Screening crystals that contain indium by Debye temperature

The question here is which of 12 crystals that contain indium has a Debye temperature of 190.4 K, within 10.0 K. We calculate the Debye temperature for one candidate at a time, using PET-OMAD-S in UPET.

For each candidate, the mean nearest-neighbour distance from earlier calculations is listed here.

```
candidate,mean nearest-neighbour distance (Å)
InAg3Au3Sn (P3m1),2.9064
AlGaIn2As4 (Cm),2.5017
In4Au (Ccce),2.8283
Al2In3As4N (R3m),2.4103
InNi3N (Pm-3m),2.0685
Al2InBiP2 (Cm),2.4517
InAg6Si (P4/mmm),2.8369
Sc5In2N7 (C2/m),2.2294
AlGaInAs3 (Imm2),2.4918
NaInS2 (R-3m),2.6953
GaInSe2 (R-3m),2.8190
GaIn3SbAs2P (Pm),2.5332
```

In crystals that contain indium, as earlier results show, the Debye temperature mostly decreases as the mean nearest-neighbour distance becomes larger. This served as our guide in the search. First we calculate AlGaInAs3 and obtain 283.5 K. The result is above the target. We therefore pick GaIn3SbAs2P, whose mean nearest-neighbour distance is larger at 2.5332 Å, and obtain 237.7 K. To bring the value down, we take NaInS2, which has a larger mean nearest-neighbour distance (2.6953 Å). This gives 323.7 K. The result for NaInS2 moved away from the target, against the rule of thumb, so the mean nearest-neighbour distance is not all that counts. We continue the search. Since the value is too high, the next choice is InAg3Au3Sn, with a larger mean nearest-neighbour distance of 2.9064 Å. Its result is 154.5 K. The next candidate is chosen with a straight line through the last two results, which meets the target at a mean nearest-neighbour distance of about 2.8616 Å. This is closest to InAg6Si (2.8369 Å), which gives 193.6 K. Since this crystal meets the target, we stop here.